For CsCdCl3 (cubic perovskite), we search for the biaxial strain in the (001) plane that yields a mean nearest-neighbour distance of 2.865 Å within 0.001 Å, running SevenNet-0+D3(BJ) calculations in SevenNet. Only the settings 0, +1.5, +3 and +4.5 % enter the calculations, so the answer must come from among them.

A first run at 0 % returns 2.859 Å. The search now has a value that is too low. Because stretching a crystal usually moves its atoms apart, it turns to +1.5 %, and this run produces 2.864 Å. This meets the target of 2.865 Å within the tolerance, so no further runs are needed.